Calculations with PBE in Quantum ESPRESSO are used to find the biaxial strain in the (0001) plane at which the volume per atom of Si3Sn (P3m1) comes to 23.302 Å³, allowing a deviation of 0.060 Å³. Calculations can be performed only at the following settings: -1.6, -0.8, 0, +0.8 and +1.6 %.

Starting at 0 %, one obtains 23.956 Å³.

The next run uses -1.6 % and gives 23.332 Å³. This setting was chosen because the value so far was too high, and stretching a crystal usually gives it more volume.

It agrees with the target of 23.302 Å³ within the tolerance, which concludes the search.